This search looks for the biaxial strain in the (0001) plane that brings the band gap of Li2NbBiO6 (R3) to 1.44 eV within 0.01 eV. All runs use PW91 in SIESTA. Relaxation of the structures had been done with PBE before this step. Runs are possible only at the following settings: 0, +1.2, +2.4 and +3.6 %.

The search begins at +3.6 %, which gives 1.24 eV. Too low at the extreme setting means the remaining settings are all on one side. The next run uses +1.2 % and returns 1.40 eV. Since the value moved the right way but fell short, 0 % is tried next, with a result of 1.44 eV. Being within the tolerance, this result concludes the search.